### Selecting from crystals of space group I-42m that contain selenium by density of states near the Fermi level

The aim is to find, among 8 crystals of space group I-42m that contain selenium, one with a density of states near the Fermi level of 0.10 states/eV per atom (tolerance 0.01 states/eV per atom). Candidates are calculated one by one using PBEsol in VASP.

For each candidate, the volume per atom is already known from earlier calculations and is given here.

| candidate | volume per atom (Å³) |
|---|---|
| CoCu2GeSe4 | 20.620 |
| FeCu2SnSe4 | 22.285 |
| ZnCu2PbSe4 | 23.447 |
| GaCu2AgSe4 | 21.869 |
| Cu3SbSe4 | 22.200 |
| MnCu2SnSe4 | 22.913 |
| Cu3AsSe4 | 21.055 |
| BeAg2SnSe4 | 23.823 |

For crystals of space group I-42m that contain selenium, earlier results link a larger volume per atom to a lower density of states near the Fermi level in most cases, so candidates were chosen with this in mind. Starting with CoCu2GeSe4, the calculated density of states near the Fermi level is 0.55 states/eV per atom. The value is above the target, so ZnCu2PbSe4 is chosen for its larger volume per atom of 23.447 Å³. Its result is 0.30 states/eV per atom. Too high. Moving to a larger volume per atom, the search takes BeAg2SnSe4, at 23.823 Å³, which returns 0.10 states/eV per atom. This crystal meets the target within the tolerance, and the search finished after three runs.